The question is which biaxial strain in the (0001) plane gives K5AgS3 (P-62m) a band gap of 2.148 eV, with a tolerance of 0.008 eV. HSE06@PBE calculations in GPAW settle it. Geometries come from a prior relaxation with PBEsol. Runs are restricted to -3, -1.5, 0, +1.5 and +3 %, and the search is confined to these settings.

A first run at +1.5 % yields 2.068 eV. The value is too low. One run gives no direction, so the next run is at +3 %, giving 2.016 eV. A straight line through the last two runs reaches the target at about -0.8 %. The nearest available setting, -1.5 %, gives 2.146 eV. That result is within the tolerance, and the search stops after three runs.